For TaWO5 (Amm2), we look for the biaxial strain in the (100) plane that gives a volume per atom of 13.8 Å³, to within 0.1 Å³. Each run is a PET-OMAD-S calculation in UPET. Only the settings 0, +1.5, +3 and +4.5 % are open to calculation, and no values in between can be tried.

Our first calculation is made at 0 %. It gives 13.4 Å³. So far the value is too low. Physics gives a clear hint here: stretching a crystal usually gives it more volume. Following that hint, we move to +1.5 % and obtain 13.8 Å³. This result lies within the tolerance, which completes the search.